The task is to find, among 12 crystals that contain oxygen, a crystal whose band gap is 0.81 eV within 0.10 eV. I run PBE in Quantum ESPRESSO 7.5 for one candidate after another. Earlier calculations give the formation energy for each candidate, as listed here.

| candidate | formation energy (eV/atom) |
|---|---|
| MnCdPb2O4 (P4/mmm) | −1.06 |
| TiSiO4 (I4_1md) | −2.74 |
| Al2SnPbO6 (Imm2) | −1.99 |
| LuClO (P4/nmm) | −3.11 |
| NaSc2AuO4 (C2/m) | −2.49 |
| MgSnO3 (I4/mcm) | −1.67 |
| LaBiO3 (R3c) | −2.29 |
| LiAlPb2O6 (P4/mmm) | −0.64 |
| Sr6SiGeO2 (Imm2) | −1.37 |
| CdCo2O3 (I-4m2) | −0.72 |
| Ba2SrTi3O9 (Cmmm) | −3.10 |
| BaTiSnPbO6 (Aem2) | −2.21 |

Earlier results for crystals that contain oxygen show that those with a higher formation energy mostly have a smaller band gap. I use this to choose the next candidate.

The first candidate is CdCo2O3, and its band gap comes out as 0.00 eV.

Since the value is too low, I move to Sr6SiGeO2, whose formation energy is lower at −1.37 eV/atom. The result is 0.24 eV.

I draw a straight line through the last two points and read off a formation energy of about −2.91 eV/atom. Among those left, TiSiO4 (−2.74 eV/atom) is nearest, and I get 1.59 eV.

The last two results, joined by a straight line, point to a formation energy of about −1.95 eV/atom. I pick Al2SnPbO6, the nearest remaining candidate with −1.99 eV/atom, which gives 0.76 eV.

This is the crystal I was after, which ends the search.